Here the aim is to find, among 10 crystals of space group C2/m, one with a mean nearest-neighbour distance of 2.4371 Å, within 0.0300 Å. The calculations use PBEsol in VASP 6.6.1 and cover one candidate at a time. For each candidate, the known mean atomic mass is listed below.

| candidate | mean atomic mass (u) |
|---|---|
| Cs3I2Br | 122.1 |
| Hf3Ti2MoN6 | 67.6 |
| BiS2 | 91.0 |
| CaMgC2N4 | 18.1 |
| NaLi5Br2Cl4 | 29.9 |
| Ti2W3 | 129.5 |
| VBiTe4 | 128.4 |
| YScO3 | 36.4 |
| Li3AlGa2S6 | 31.6 |
| CsYNi4As4 | 75.6 |

Among crystals of space group C2/m, the mean atomic mass and the mean nearest-neighbour distance mostly rise together. So a higher mean atomic mass points to a larger mean nearest-neighbour distance. This guides the next choice.

The first calculation is for YScO3. Its mean nearest-neighbour distance is 2.0856 Å. The value is too low. So the search moves to a higher mean atomic mass. The next candidate is Hf3Ti2MoN6 (67.6 u), which gives 2.1555 Å. Since this is too low, BiS2 is chosen next. Its mean atomic mass, 91.0 u, is higher. It gives 2.4541 Å. That matches the target. No further crystal needs to be checked.